Locating a desired Fermi velocity among elemental crystals

The aim was to identify which of 10 elemental crystals had a Fermi velocity of 8.46 ×10⁵ m/s within 0.40 ×10⁵ m/s. Candidates were calculated one after the other with LDA in ABINIT.

The following table lists the candidates together with their mean nearest-neighbour distance, taken from earlier calculations.

| candidate | structure | mean nearest-neighbour distance (Å) |
|---|---|---|
| Ru | Fmm2 | 2.5650 |
| Pt | fcc | 2.7513 |
| Au | fcc | 2.8591 |
| Ag | fcc | 2.8284 |
| Ir | fcc | 2.6927 |
| Sb | Pm-3m | 3.0463 |
| Pd | fcc | 2.7149 |
| W | bcc | 2.7132 |
| In | bcc | 3.1806 |
| Al | hcp | 2.8150 |

Earlier results for elemental crystals showed that those with a larger mean nearest-neighbour distance mostly had a higher Fermi velocity. This trend guided the choice of candidates.

For Al, calculated first, the Fermi velocity came out as 15.08 ×10⁵ m/s. The result exceeded the target, so a candidate with a smaller mean nearest-neighbour distance was calculated next. For Ru, with 2.5650 Å, the result was 6.05 ×10⁵ m/s. The last two results, joined by a straight line, pointed to a mean nearest-neighbour distance of about 2.6317 Å. Among those left, Ir was closest at 2.6927 Å, and it gave 8.28 ×10⁵ m/s. This crystal was therefore identified as the one sought, and the search ended after three runs.